Sought: the biaxial strain in the (001) plane at which Hf2NiPtSi4 (Pm) has an in-plane stress of 3.499 GPa, within 0.400 GPa. Calculations with PBEsol in SIESTA 5.4.2. Runs are possible only at -1.5, -0.75, +0.75 and +1.5 %.

First run at -0.75 % gives -1.828 GPa.

The result is too low, and more stretching needs more tensile stress. The search therefore continues with +1.5 %, giving 3.406 GPa. That matches 3.499 GPa within tolerance, and the search stops here, after two runs.